At which strain along [0001] under uniaxial stress does the density of CoNi4Si10 (R-3m) come to 5.000 g/cm³, within 0.004 g/cm³? To answer this, LDA calculations are run in SIESTA 5.4.2 at several settings. Calculations are possible at -1.5, -0.75, 0, +0.75 and +1.5 %. Settings in between these values are not covered.

A first run is made at 0 %. It gives 5.021 g/cm³.

A result that is too high can be corrected with a known relation, namely that stretching a crystal usually lowers its density. Following it, the search continues at +0.75 %, which gives 5.001 g/cm³. This result is within the tolerance, so the search ends here.